Target: a maximum zone-centre phonon frequency without LO shift of 221 cm⁻¹ ± 20 cm⁻¹, among 12 crystals of space group R3m. Each maximum zone-centre phonon frequency without LO shift is calculated individually with PET-OMat-S in UPET 0.3.1. Previous calculations provide the volume per atom of every candidate, as listed below.

| candidate | volume per atom (Å³) |
|---|---|
| Y2HgP2Br2 | 30.35 |
| Hf2Ti2CN3 | 10.90 |
| CrAgTe2 | 26.44 |
| Nb2W2Mo3 | 17.06 |
| Al2In3P4N | 22.00 |
| Mg2Zn5CdTe8 | 31.61 |
| AlIn6As2N5 | 18.38 |
| Mg5Se4S | 26.17 |
| MgCdGe2O4 | 14.63 |
| Ti3VWC5 | 10.00 |
| Al4InAs2P3 | 22.96 |
| In2CoNiBi2 | 22.08 |

Earlier results for crystals of space group R3m show that those with a larger volume per atom mostly have a lower maximum zone-centre phonon frequency without LO shift. This guides the choice of the next candidate. We start with Hf2Ti2CN3. Its maximum zone-centre phonon frequency without LO shift comes out as 644 cm⁻¹. Too high. The next candidate, CrAgTe2, has a larger volume per atom of 26.44 Å³ and gives 215 cm⁻¹. This crystal matches the target of 221 cm⁻¹, and the search ends after two runs.